Which of 11 point defects in crystals that contain molybdenum has a substitution energy of 0.872 eV, to within 0.100 eV? We calculate the substitution energy for one candidate at a time, using PBEsol in the unnamed code. We start from what earlier calculations have already established, namely the change in volume per atom of each candidate, given in the table that follows.

```
candidate   crystal structure                      defect  change in volume (%)
NiMoP                   P-62m  Pt-doped, cell of 27 atoms                 2.054
TiNb2MoSi8               C222  In-doped, cell of 24 atoms                 2.716
MoO3                   P2_1/c   N-doped, cell of 32 atoms                 0.866
Mo3P2C                    R32   O-doped, cell of 24 atoms                 0.509
MoP2                   Cmc2_1  Ru-doped, cell of 36 atoms                -0.317
NbWMo                    P3m1  Ti-doped, cell of 27 atoms                -0.524
MoSnO4                 I4_1md   W-doped, cell of 24 atoms                 0.710
CaMo2PbO8                 I-4  Ta-doped, cell of 24 atoms                -3.504
NbMoN2                  P-6m2  Mn-doped, cell of 36 atoms                -0.232
MoSi2                  I4/mmm   W-doped, cell of 27 atoms                 0.087
WMo2Si6                  C222   P-doped, cell of 36 atoms                 0.031
```

For point defects in crystals that contain molybdenum, earlier results indicate that change in volume per atom and substitution energy mostly rise together: those with a larger change in volume per atom tend to have a higher substitution energy. We let this steer the search.

The first candidate is In-doped TiNb2MoSi8, and its substitution energy comes out as 1.712 eV.

Since the result is too high, we choose Pt-doped NiMoP, whose change in volume per atom of 2.054 % is smaller. The calculation gives 0.915 eV.

This time we obtain 0.915 eV for Pt-doped NiMoP, which meets the target after two runs.